This section searches 10 films with (010) faces for an ionisation energy of 7.22 eV, with a tolerance of 0.05 eV. The calculations use PBEsol in Quantum ESPRESSO 7.5 and proceed candidate by candidate. The band gap of each candidate has been calculated before. The table that follows reports these results.

```
candidate        crystal structure                               film  band gap (eV)
AlIn2Sb2P(010)                  Cm                              8.8 Å          0.964
Ga5As3P2(010)                   Cm                              5.9 Å          0.200
TeO2(010)               P2_12_12_1                              4.9 Å          2.984
Al3Ga2AsP4(010)                 Cm                              3.9 Å          1.948
AlHO2(010)                    Pnma                              5.7 Å          4.419
Hg3SeS2(010)                    Cm                              6.3 Å          0.787
Si2Ge2Cl(010)                    –  13 Å, H-capped, Cl at the surface          0.250
ZnSiN2(010)                 Pna2_1                              9.4 Å          2.518
CaMgSi(010)                   Pnma                              8.8 Å          0.304
MgZn2Se3(010)                 Imm2                              6.1 Å          2.081
```

The choice is guided by a trend seen in earlier results for films with (010) faces. In these, the ionisation energy is mostly higher where the band gap is larger.

Starting with Ga5As3P2(010), we obtain 5.15 eV. Too low a result points to a crystal with a larger band gap. The choice is ZnSiN2(010), with 2.518 eV. It yields 6.12 eV. The next candidate, AlHO2(010), has a larger band gap of 4.419 eV, since the last result was too low. It gives 7.24 eV. With this result the target is met within the tolerance. This crystal is the answer, and the search took three runs.